The task is to pick, from 12 crystals that contain nitrogen, one with a density of 10.321 g/cm³, allowing 0.200 g/cm³ either way. The density of each candidate is calculated with PBE in VASP, one at a time. To guide the search, we can use the mean atomic mass of each candidate, which is already known and given in the table.

<table>
<tr><th>candidate</th><th>structure</th><th>mean atomic mass (u)</th></tr>
<tr><td>CrWMo2N4</td><td>P-3m1</td><td>60.5</td></tr>
<tr><td>YAlIn2N4</td><td>Pm</td><td>50.2</td></tr>
<tr><td>InBN2</td><td>Cm</td><td>38.4</td></tr>
<tr><td>ZrVN</td><td>Pmn2_1</td><td>52.1</td></tr>
<tr><td>Sc5GaN6</td><td>P2/m</td><td>31.5</td></tr>
<tr><td>TaBrN</td><td>Cmmm</td><td>91.6</td></tr>
<tr><td>Al2Ga2As2PN</td><td>Cm</td><td>48.5</td></tr>
<tr><td>Sc2GaInN4</td><td>C2</td><td>41.3</td></tr>
<tr><td>Al5GaN6</td><td>P3m1</td><td>24.1</td></tr>
<tr><td>ZrHf2NbN4</td><td>P2/m</td><td>74.6</td></tr>
<tr><td>ScAlInN3</td><td>I4mm</td><td>38.1</td></tr>
<tr><td>Ge3Sn3N8</td><td>C2</td><td>49.0</td></tr>
</table>

Earlier results for crystals that contain nitrogen show that those with a higher mean atomic mass mostly have a higher density. We used this to guide our choice of candidates.

The first candidate is Al5GaN6, and its density comes out as 3.692 g/cm³. This is too low, so we next take a crystal with a higher mean atomic mass: ZrHf2NbN4, whose mean atomic mass is 74.6 u. It gives 10.704 g/cm³. Since we are above the target, we look for a lower mean atomic mass. For CrWMo2N4 it is 60.5 u, and the result is 10.344 g/cm³. This crystal is therefore the one we set out to find, with 10.321 g/cm³ as the target, and no further candidates needed checking.